## Search among crystals that contain aluminium for a wanted minimum direct gap

We searched 12 crystals that contain aluminium for one with a minimum direct gap of 3.5 eV, within 0.1 eV, calculating the minimum direct gap of each candidate in turn with SCAN in VASP.

For each candidate, the mean nearest-neighbour distance was available from previous calculations. These values are listed here.

```
candidate           mean nearest-neighbour distance (Å)
CaZrAl2O6 (R32)                                  1.9298
Al3BSb4 (P-4m2)                                  2.5555
ScAl2GaN4 (P4/mmm)                               2.0361
AlIn2Sb3 (I-4m2)                                 2.7532
Al3GaIn4N8 (Cm)                                  1.9668
GaAl3N4 (P-4m2)                                  1.8958
Al3P2N (P3m1)                                    2.1262
ScAl6GaN8 (C2/m)                                 2.0048
LaTiAlSnO6 (F-43m)                               2.0636
GaAlSb2 (P3m1)                                   2.6575
ScAl2N3 (P3m1)                                   1.9201
AlBAsN (R3m)                                     1.7929
```

The choice of the next candidate followed earlier results for crystals that contain aluminium, in which a larger mean nearest-neighbour distance was mostly accompanied by a smaller minimum direct gap.

The first candidate was Al3BSb4, whose minimum direct gap came out at 0.3 eV. With the result too low, we chose GaAl3N4, whose mean nearest-neighbour distance of 1.8958 Å was smaller. Its calculation gave 3.9 eV. The last two results, joined by a straight line, suggested a mean nearest-neighbour distance of about 1.9691 Å. The next run was therefore for Al3GaIn4N8, at 1.9668 Å, and gave 1.1 eV. A linear estimate from the last two results placed the target near a mean nearest-neighbour distance of 1.9059 Å. The closest remaining candidate was ScAl2N3 (1.9201 Å), which gave 3.5 eV. With this result close enough to 3.5 eV, the search among the crystals was complete.